Runs with HSE06@PBE in GPAW are used to find the biaxial strain in the (0001) plane at which Al6AsP5 (P3m1) reaches a band gap of 2.113 eV. A deviation of up to 0.010 eV is accepted. The geometries used here were relaxed with PBEsol first. The runs are limited to -1, 0, +1 and +2 %.

The first run, at -1 %, gives 1.859 eV. The first run sat at the edge of the available settings. Its value came out too low. All remaining candidates lie on one side, and 0 % is next. It yields 1.970 eV. The last two runs, joined by a straight line, hit the target near +1.3 %. The closest available setting is +1 %, which gives 2.058 eV. A linear estimate from the last two runs points to about +1.6 %. We run at +2 %, the closest setting available. The result is 2.108 eV. The tolerance is met, so the search ends. It took four runs in total.

The following table collects every run, in order of execution.

| strain (%) | band gap (eV) |
|---|---|
| -1 | 1.859 |
| 0 | 1.970 |
| 1 | 2.058 |
| 2 | 2.108 |